Strain along [001] under uniaxial stress required for a given volume per atom of Si2GeC (P1)

Target: volume per atom of Si2GeC (P1) equal to 15.071 Å³ ± 0.006 Å³, varying the strain along [001] under uniaxial stress. Method: PBEsol, run in GPAW. Calculations are available only at the following settings: 0, +0.5, +1 and +1.5 %.

The first run, at 0 %, gives 15.034 Å³.

Present result: too low. Relevant relation: stretching a crystal usually gives it more volume. Next setting: +0.5 %. Result at +0.5 %: 15.075 Å³.

The tolerance is met, and no further runs are needed. The search took two runs.

Exact 15.071 Å³: about +0.451 %, by interpolation between runs.